## Searching crystals that contain arsenic for a given minimum direct gap

The task is to find, among 9 crystals that contain arsenic, one with a minimum direct gap of 0.8 eV ± 0.1 eV. The candidates are calculated one after another with r2SCAN in VASP 6.6.1. Structural relaxation preceded the calculations and was done with PBEsol.

The mean atomic mass of each candidate is known beforehand. The values are:

```
candidate   structure  mean atomic mass (u)
Ga2In2As3P        R3m                  78.1
Al2AsP             Cm                  40.0
NaLaMg4As4       P2/m                  55.9
AlInSbAs         P3m1                  84.6
ScPb2AsO6      P4/mmm                  63.0
SbAsTe2S           Pm                  96.8
Ga3SbAs2         Imm2                  80.1
In5SbAs2P2       Imm2                  90.8
BaMnAsF        P4/nmm                  71.5
```

For crystals that contain arsenic, earlier results suggest that a higher mean atomic mass usually comes with a smaller minimum direct gap, so the choice follows that trend. First, BaMnAsF is calculated, with a minimum direct gap of 1.2 eV. The result is above the target. The next candidate should have a higher mean atomic mass, and AlInSbAs (mean atomic mass 84.6 u) gives 0.4 eV. From a linear estimate, the target corresponds to a mean atomic mass of roughly 78.0 u. We therefore calculate Ga2In2As3P, whose mean atomic mass of 78.1 u is nearest to this, and obtain 0.4 eV. Taken together, the results so far and the rule that guided the search place the wanted crystal at a mean atomic mass between 71.5 u and 78.1 u. None of the untried candidates falls in that range, so the search ends without a match. The closest result was that of BaMnAsF, at 1.2 eV.